**Finding a target ionisation energy among films with (11-20) faces**

Which of these 10 films with (11-20) faces has an ionisation energy of 6.011 eV, within 0.050 eV? Each candidate is calculated in turn, with PBE in Quantum ESPRESSO 7.5. The table lists the band gap of each candidate. The values come from earlier calculations.

\begin{tabular}{lrrr}
\hline
candidate & crystal structure & film & band gap (eV) \\
\hline
CuInS2(11-20) & P3m1 & 3.9 Å & 1.1 \\
ScInO3(11-20) & R3c & 8.2 Å & 2.0 \\
In5AsP4(11-20) & R3m & 6.4 Å & 0.7 \\
Mg2SeS(11-20) & R3m & 4.1 Å & 3.2 \\
ZnBe3Te2S2(11-20) & R3m & 7.7 Å & 2.2 \\
AlGaPN(11-20) & P3m1 & 8.9 Å & 0.6 \\
Al2Ga3AsP4(11-20) & R3m & 5.9 Å & 0.5 \\
AlAgO2(11-20) & R-3m & 7.3 Å & 1.4 \\
ZnSiAsP(11-20) & R3m & 3.9 Å & 0.5 \\
MgGaInO4(11-20) & R3m & 8.5 Å & 1.7 \\
\hline
\end{tabular}

In films with (11-20) faces, the ionisation energy is mostly higher where the band gap is larger. Earlier results show this, and we use it to choose.

The search begins with AlGaPN(11-20), whose ionisation energy is 5.153 eV.

Since the result is too low, the next candidate has a larger band gap. This is ScInO3(11-20), with 2.0 eV. Its result: 6.544 eV.

Linear estimate from the last two results: a band gap of about 1.5 eV. The nearest remaining candidate is AlAgO2(11-20) (1.4 eV). Result: 5.220 eV.

A straight line through the last two results puts the target at a band gap of about 1.8 eV. Of the candidates left, MgGaInO4(11-20) comes nearest, at 1.7 eV. It gives 5.986 eV.

This crystal matches the target 6.011 eV. The search stops after four runs.